Which share of O replaced by F brings the maximum atomic spin moment of VO2 (rutile) to 1.42 μB, give or take 0.03 μB? The calculations below, done with HSE06+D3(BJ)-ATM in the unnamed plane-wave code, settle it. The crystal structures had been relaxed with PBEsol before these calculations. Runs were only possible at 0, 6.25, 12.5 and 25 %, so the answer is limited to those points.

A first run at 6.25 % yields 1.06 μB. The result falls short, but one point can't tell which way to move. At 12.5 %, the second run gives 1.12 μB. Still short of the target after a step the right way, so the run goes on to 25 %. It gives 1.41 μB. With that, the target is met within tolerance and no further runs are needed.